### Search over pressure for the volume per atom of HfTiPb2O6 (P4/mmm)

The pressure at which HfTiPb2O6 (P4/mmm) has a volume per atom of 12.7 Å³ (tolerance 0.1 Å³) is determined from a series of r2SCAN calculations with VASP. Calculations are available only at 0, 2, 4 and 8 GPa.

Run 1: 0 GPa, result 13.1 Å³.

It is known that pressure lowers the volume per atom. As the value so far is too high, the search continued with 4 GPa. The result was 12.9 Å³.

A straight line through the last two results puts the target near 8.0 GPa. At 8 GPa, the nearest setting available, the value is 12.6 Å³.

This meets the target within the tolerance. No further runs were made.